Tuning the density of WO3 (ReO3 type) by strain along [001] under uniaxial stress

The question is which strain along [001] under uniaxial stress brings the density of WO3 (ReO3 type) to 6.681 g/cm³, within 0.010 g/cm³. It is answered with MACE-MPA-0 in MACE. The data set covers -2, -1, 0, +1 and +2 % and no other settings.

First run: at +2 %, 6.574 g/cm³. The last value was too low. It is known that stretching a crystal usually lowers its density. The next run therefore uses 0 %, and the result is 6.687 g/cm³. The target is met within the tolerance. The search ends after two runs.